Calculations with PBEsol, run in Quantum ESPRESSO 7.5, can tell us at which pressure the minimum direct gap of AlGaIn2O6 (R3) comes to 2.434 eV, within a tolerance of 0.010 eV. It helps to keep in mind that the calculations cover just 0, 2, 4, 6 and 8 GPa, and nothing beyond these settings.

The search opens at 8 GPa, with a result of 2.567 eV. The first run already used a setting at one end of the available range, and its result came out too high. That leaves only settings on one side to try, so the next run uses 4 GPa. It gives 2.427 eV. The target of 2.434 eV has now been reached closely enough, and the search finishes after two runs. If we interpolate between the runs, the setting for exactly 2.434 eV comes out at about 4.20 GPa.